At which biaxial strain in the (100) plane does HfPtS4 (P2/m) attain an in-plane stress of -1.556 GPa, to within 0.400 GPa? This was determined from rev-vdW-DF2 calculations performed with VASP 6.6.1. Calculations are available only at the following settings: -2.4, -1.2, +1.2 and +2.4 %.

The first run, at +2.4 %, gives 3.276 GPa. It is known that more stretching needs more tensile stress. As the value so far was too high, the search moved to -1.2 %, where the result was -1.799 GPa. This lies within the tolerance of the target value, and the search therefore stops here. By interpolation, the setting that would give exactly -1.556 GPa is estimated at about -1.03 %.